Calculations with LDA in VASP are used to find a biaxial strain in the (10-10) plane for Si3Ge (P3m1). At that setting, the in-plane stress should equal -3.14 GPa within 0.40 GPa. The choice of setting is limited. A run can be made at -2, -1, +1 and +2 % only.

The search starts at -2 %, which gives -4.41 GPa. The current value is too low. We recall that more stretching needs more tensile stress. This points to +1 % as the next setting, and the calculation gives 1.96 GPa.

The last two runs define a straight line. It meets the target at roughly -1.4 %. The closest setting available is -1 %, with a result of -2.23 GPa. The settings -2 % and -1 % are neighbours, and the target of -3.14 GPa lies between their results. Neither result is within the tolerance. The closest is -1 %, with -2.23 GPa. A straight line between the two results reaches the target at about -1.4 %.